### Finding the share of Ge replaced by C that gives SiGe (zinc blende) the wanted bulk modulus

The question here is what share of Ge replaced by C brings the bulk modulus of SiGe (zinc blende) to 85.54 GPa, to within 4.00 GPa. Calculations with PBE in GPAW answer it. Calculations were possible at 0, 25, 50, 75 and 100 %, and at no other settings.

First run at 25 %: 92.12 GPa. That's too high, and one run doesn't show which way to go, so the next is at 75 %. It gives 153.17 GPa. The result got worse, so the next run is on the other side, at 0 %, with 74.59 GPa. Between 0 % and 25 % there is no other setting, and the target of 85.54 GPa sits between their results. Neither is within the tolerance. The nearer one is 25 %, giving 92.12 GPa. Drawing a straight line between the two gives about 16 % for the target.